### Choosing the strain along [010] under uniaxial stress that gives GaTlSe2 (I222) a wanted density

This search concerns GaTlSe2 (I222) and its density. The target is 6.44 g/cm³, with a tolerance of 0.01 g/cm³. The setting to vary is the strain along [010] under uniaxial stress, and the runs use PET-OMat-S in UPET. The available settings are limited to 0, +1, +2 and +3 %.

We begin with a run at 0 %. This gives 6.50 g/cm³. The last value was too high. It is known that stretching a crystal usually lowers its density. We therefore try +1 %. With this setting the result is 6.47 g/cm³. By a linear estimate, the target lies at about +2.0 %. We take the nearest available setting, +2 %. The result is 6.44 g/cm³. The result lies within the tolerance. The search took three runs in total.

The table below lists all runs described above, in the order in which they were made.

```
strain (%),density (g/cm³)
0,6.50
1,6.47
2,6.44
```